Which of 10 crystals that contain zirconium has a formation energy of -0.41 eV/atom, within 0.10 eV/atom? I worked through them one at a time with PBEsol calculations in the unnamed plane-wave code.

For each candidate I already had the mean atomic mass, shown in this table.

| candidate | mean atomic mass (u) |
|---|---|
| Zr3Mn3Ir3SiGe2 (Imm2) | 99 |
| ZrTiWSi6 (P2) | 55 |
| Zr3Al3Cu2Rh (P-62m) | 65 |
| Zr2TiPb3O9 (Amm2) | 66 |
| ZrZnO3 (R-3) | 41 |
| Zr2Cu (C2/m) | 82 |
| Mg2ZrO4 (I-42d) | 29 |
| ScZrN2 (R-3m) | 41 |
| Ba4ZrHf3O12 (Im-3m) | 68 |
| ZrHf3Si2C2 (Pm) | 88 |

Earlier results for crystals that contain zirconium suggest that the formation energy is mostly higher when the mean atomic mass is higher. That guided my choice.

I started with ScZrN2, which gives -2.04 eV/atom. That is too low. The next candidate has a higher mean atomic mass. It is Ba4ZrHf3O12, at 68 u, and it gives -3.42 eV/atom. That result for Ba4ZrHf3O12 goes against the trend, so the mean atomic mass alone doesn't decide it. I continued from this point. To bring the value up, Zr3Mn3Ir3SiGe2 is chosen for its higher mean atomic mass (99 u). Result: -0.48 eV/atom. That matches -0.41 eV/atom, so this is the crystal I was after, found in three runs.